# Picking from crystals of space group Pnma by volume per atom

Here the task is to find, among 10 crystals of space group Pnma, a crystal whose volume per atom is 22.3 Å³, with a tolerance of 0.4 Å³. Each candidate is calculated separately with PBE, running VASP.

What I have to start with is the mean atomic mass of each candidate, listed below.

| candidate | mean atomic mass (u) |
|---|---|
| ZrMnAs | 73.69 |
| SmMnInCu4 | 82.04 |
| LaNiSn | 105.44 |
| MnGeP3 | 44.10 |
| Nd2FeHgGe2 | 115.03 |
| TiSO5 | 22.85 |
| YHO2 | 30.48 |
| SmZnFe2 | 81.86 |
| TaCoSi2 | 74.01 |
| DyMnIn | 110.75 |

Earlier results for crystals of space group Pnma show that those with a higher mean atomic mass mostly have a larger volume per atom. I use this to guide my choice.

1. Starting with MnGeP3, I get 16.4 Å³.
2. Too low, then. I move to LaNiSn, whose mean atomic mass is higher at 105.44 u, and get 22.6 Å³.

The result lies within the tolerance of the target, which makes this the crystal I wanted.